**A wanted maximum gap near the Fermi level among point defects in crystals that contain aluminium**

Goal: a maximum gap near the Fermi level of 1.98 eV, with a tolerance of 0.10 eV. Candidates: 14 point defects in crystals that contain aluminium. Method: PBEsol in VASP, one crystal per run. Earlier calculations give the distance to the site's neighbours of each candidate:

```
candidate   crystal structure                                                                defect  mean distance to neighbours (Å)
AlCuO2               P6_3/mmc                                            Se-doped, cell of 32 atoms                            2.398
AlN               zinc blende                                             C-doped, cell of 54 atoms                            1.949
Li2AlGaO4                C2/m                                            Zn-doped, cell of 32 atoms                            2.037
AlInP2                     Cm                                                              16.7% Zn                            2.383
Al5Ga3N8                 P3m1                                                              8.33% Si                            1.782
GaAlSb2                Pmc2_1                                            Si-doped, cell of 32 atoms                            2.615
AlGa2P3                  P3m1                                            Si-doped, cell of 24 atoms                            2.286
KAlSiO4                  P6_3                                                               4.17% N                            1.761
Al3SbAsP                 P3m1  Te-doped, +2.4% biaxial strain in the (0001) plane, cell of 24 atoms                            2.713
Sc3Al2N5                 R-3m                                                              16.7% Zn                            2.206
InAlSb2                    Cm                                                                25% Hf                            2.782
LaYAl2O6                  R32                                            Pb-doped, cell of 40 atoms                            2.222
Zn3Al2S6                   R3                                            Cl-doped, cell of 33 atoms                            2.395
K2Al2Sb2O7              P-3m1                                            Si-doped, cell of 26 atoms                            1.660
```

In earlier results on point defects in crystals that contain aluminium, distances to the site's neighbours and maximum gaps near the Fermi level mostly move in opposite directions: a larger distance to the site's neighbours, a smaller maximum gap near the Fermi level. That guides the choice.

Te-doped Al3SbAsP comes first, with a maximum gap near the Fermi level of 0.81 eV. To bring the value up, the next candidate has a smaller distance to the site's neighbours: AlInP2 with 16.7% Zn (2.383 Å). It returns 1.39 eV. The last two points suggest, on a straight line, a distance to the site's neighbours of about 2.047 Å. With 2.037 Å, Zn-doped Li2AlGaO4 is the closest remaining choice, giving 4.38 eV. Linear estimate from the last two results: a distance to the site's neighbours near 2.315 Å. Of the remaining candidates, Si-doped AlGa2P3, at 2.286 Å, comes nearest. Result: 1.19 eV. Joining the last two results by a straight line points to a distance to the site's neighbours of roughly 2.224 Å. Pb-doped LaYAl2O6 lies nearest with 2.222 Å and yields 2.04 eV. This is the crystal that was looked for.